# Tuning the volume per atom of ScAlCu2O4 (C2/m) by strain along [010] under uniaxial stress

Objective: find the strain along [010] under uniaxial stress at which the volume per atom of ScAlCu2O4 (C2/m) reaches 11.224 Å³ within 0.007 Å³. Each run is a PBEsol calculation in VASP. Runs are available only at the following settings: -1, -0.5, 0, +0.5 and +1 %.

At -0.5 %, the calculated value is 11.256 Å³.

As stretching a crystal usually gives it more volume, a value that is too high indicates on which side to continue. The next run uses -1 % and yields 11.222 Å³. This meets the target within the tolerance, which concludes the search.